The task is to find the pressure at which the volume per atom of Sr2HfSnO6 (C2/m) reaches 13.29 Å³, within 0.06 Å³. We answer this with PBE calculations in CP2K. The settings we are able to run are 0, 4, 8 and 12 GPa, and no others.

Starting at 0 GPa, we obtain 13.83 Å³. A value that is too high has to be corrected, and because pressure lowers the volume per atom, the correction means going to 8 GPa. That run gives 13.16 Å³. With the target between the results at 0 GPa and 8 GPa, the next setting is 4 GPa, which gives 13.47 Å³. The target of 13.29 Å³ lies between the results for the neighbouring settings 4 GPa and 8 GPa, but neither result is within the tolerance. The closer of the two is 8 GPa, with 13.16 Å³. A straight line between the two results reaches 13.29 Å³ at about 6.3 GPa.

The following table gives each run mentioned so far, in the order in which it was made.

| pressure (GPa) | volume per atom (Å³) |
|---|---|
| 0 | 13.83 |
| 8 | 13.16 |
| 4 | 13.47 |